Which of these 14 films that contain ruthenium reaches a work function of 4.91 eV? A miss of up to 0.05 eV is allowed. We compute the work function of one candidate after another, using PBE in SIESTA 5.4.2. We start from known values. Earlier calculations give the mean nearest-neighbour distance listed here for each candidate.

```
candidate	crystal structure	film	mean nearest-neighbour distance (Å)
Cu2Ru(001)	I4/mmm	17.5 Å	2.558
TiRu(110)	–	9 Å, Ti at the surface	2.609
NiRu(10-10)	R-3m	6.0 Å	2.501
NiIrRu2(110)	–	8 Å, Ni at the surface	2.538
Ti2Al3Ru5(110)	–	11 Å, Ti at the surface	2.584
FeRu4(10-10)	–	12 Å, Fe at the surface	2.608
NiPd2RuGe2(100)	P4/nmm	3.6 Å	2.500
RuO2(100)	–	11 Å, O at the surface	1.941
NiPt2RuSi4(110)	–	9 Å, Ru at the surface	2.364
TiTaNiRu(110)	–	9 Å, Ni at the surface	2.554
CoNi3PtRu(100)	–	13 Å, Ru at the surface	2.512
IrRu(110)	P4/mmm	3.8 Å	2.571
Al3Ru2(001)	–	7 Å, Al at the surface	2.534
TiAlRu2(110)	–	9 Å, Al at the surface	2.589
```

Earlier work on films that contain ruthenium helps here. In those crystals, the work function mostly falls as the mean nearest-neighbour distance rises. So we pick candidates accordingly. Our first choice is TiAlRu2(110). The calculation gives 4.39 eV. A smaller mean nearest-neighbour distance should bring the value up. So we try NiPd2RuGe2(100), at 2.500 Å. The result is 4.53 eV. The value falls short. We choose NiPt2RuSi4(110) next, since its mean nearest-neighbour distance, 2.364 Å, is smaller. It gives 4.88 eV. So this crystal is the one sought. We stop here.